# Transverse speed of sound among crystals of space group R3m

Among 11 crystals of space group R3m, one is sought whose transverse speed of sound equals 2.87 km/s, to within 0.07 km/s. Candidates are calculated one after another with PET-MAD-S 1.6, using UPET.

Previous calculations have established the mean nearest-neighbour distance of each candidate, and these values are summarized in the table.

| candidate | mean nearest-neighbour distance (Å) |
|---|---|
| Ge9C | 2.3100 |
| GeSn2Pb | 2.7360 |
| InSiP | 2.4200 |
| InAlSb2 | 2.7081 |
| Hf4Te3SeS4 | 2.6402 |
| Si9C | 2.2127 |
| Hg5Se2S3 | 2.5997 |
| AlIn4As2P3 | 2.5179 |
| In7Sb2As4P | 2.6467 |
| TiTa3C3 | 2.1656 |
| Mg5SeS4 | 2.4622 |

For crystals of space group R3m, the transverse speed of sound has been found in most cases to decrease as the mean nearest-neighbour distance increases, which informs the selection of the next candidate.

The first calculation concerns Si9C and yields a transverse speed of sound of 4.99 km/s.

This result is too high, so a crystal with a larger mean nearest-neighbour distance is taken next: In7Sb2As4P, whose mean nearest-neighbour distance is 2.6467 Å. It gives 2.08 km/s.

According to a straight line through the two most recent results, the target corresponds to a mean nearest-neighbour distance of about 2.5289 Å. The candidate closest to this value is AlIn4As2P3, with 2.5179 Å, and it produces 2.53 km/s.

A straight line through the last two results places the target at a mean nearest-neighbour distance of about 2.4206 Å. Among the remaining candidates, InSiP comes nearest, with 2.4200 Å, and gives 3.03 km/s.

The last two results, taken along a straight line, suggest a mean nearest-neighbour distance near 2.4513 Å. Among those not yet calculated, Mg5SeS4 comes closest at 2.4622 Å. Its result is 2.91 km/s.

The value lies within the tolerance of the target, and the crystal sought has been identified after five runs.